Calculations with LAMMPS at the MEAM level are employed to determine the biaxial strain in the (001) plane at which the volume per atom of MnFeNi6 (P4/mmm) equals 11.364 Å³ within 0.008 Å³. In practice this question can only be addressed at -0.5, 0, +0.5 and +1 %, since these are the only settings at which runs are possible.

Starting at 0 %, one obtains 11.265 Å³. The result so far was too low, and since stretching a crystal usually gives it more volume, the next run used +1 %, which gave 11.367 Å³. This value is within the tolerance of the target, so no further runs were needed, and the search was complete after two runs. Between the calculated settings, exactly 11.364 Å³ would correspond to roughly +0.971 %.